Goal: a density of states near the Fermi level of 0.992 states/eV per atom (within 0.005 states/eV per atom) for Cr2AsP (Pmn2_1), to be reached by adjusting the strain along [010] under uniaxial stress. All runs used LDA in CP2K. The crystal structures had been relaxed with PBE before these calculations. Runs were possible only at 0, +1, +2 and +3 %.

Run 1 was made at 0 % and gave 1.027 states/eV per atom. The first run had used a setting at one end of the range, and its result was too high. Only settings on one side were left, so +2 % came next. It gave 0.963 states/eV per atom. The last two results, joined by a straight line, put the target near +1.1 %. The next run was at +1 %, the closest available, and gave 0.995 states/eV per atom. That met the target within the tolerance. The search was closed after three runs.